### Finding the pressure that gives GaN (wurtzite) a chosen width of the top valence band

The aim is to find the pressure at which GaN (wurtzite) has a width of the top valence band of 3.09 eV, within 0.05 eV. The runs were made with r2SCAN in the unnamed code. Only the settings -2, -1, 0, 3, 7, 15, 30, 50, 75 and 100 GPa are available for runs.

The first run, at 0 GPa, gives 2.85 eV. With the result too low and only one point so far, a second run at -2 GPa is needed. It yields 2.81 eV. A straight line through the last two runs reaches the target at about 12.0 GPa. The nearest available setting is 15 GPa, which gives 3.09 eV. This is close enough to the target to fall within the tolerance, and the search finishes with three runs.

Below, the same runs are summarized in a single table, ordered as they were carried out.

```json
[
  {"pressure (GPa)": 0, "top valence band width (eV)": 2.85},
  {"pressure (GPa)": -2, "top valence band width (eV)": 2.81},
  {"pressure (GPa)": 15, "top valence band width (eV)": 3.09}
]
```